### Finding the biaxial strain in the (001) plane that gives CdMoTeO6 (P-42_1m) a chosen density

For CdMoTeO6 (P-42_1m), the question is which biaxial strain in the (001) plane gives a density of 5.52 g/cm³ within 0.02 g/cm³. It is answered with PBE+D3(BJ) calculations, run in VASP. The choice is limited to -1.2, 0, +1.2 and +2.4 %, since these are the only settings at which runs can be made.

Starting at 0 %, the calculation gives 5.63 g/cm³.

It is known that stretching a crystal usually lowers its density. As the value obtained so far is too high, the search moves to +2.4 %, and the result there is 5.46 g/cm³.

Drawing a straight line through the two latest points puts the target at roughly +1.6 %. At +1.2 %, the nearest available setting, the result is 5.55 g/cm³.

Since the results for +1.2 % and +2.4 % bracket 5.52 g/cm³ but neither is within the tolerance, no available setting meets the target. The closest result, 5.55 g/cm³, comes from +1.2 %. A linear estimate between the two puts the target at approximately +1.6 %.